Using PBE in GPAW, the effective electron mass of Cs2NaAuCl6 (I4/mmm) is calculated at several values of the pressure until it comes to 1.094 mₑ, within 0.050 mₑ. Possible runs are restricted to the settings 0, 1.5, 3 and 6 GPa.

The first run, at 0 GPa, gives 1.821 mₑ.

First run: extreme setting, value too high. Only the settings on one side remain, so 1.5 GPa comes next. Result: 1.325 mₑ.

Not far enough yet. The next setting, 3 GPa, lies further in the same direction and gives 1.060 mₑ.

This is within the tolerance, so the search stops here.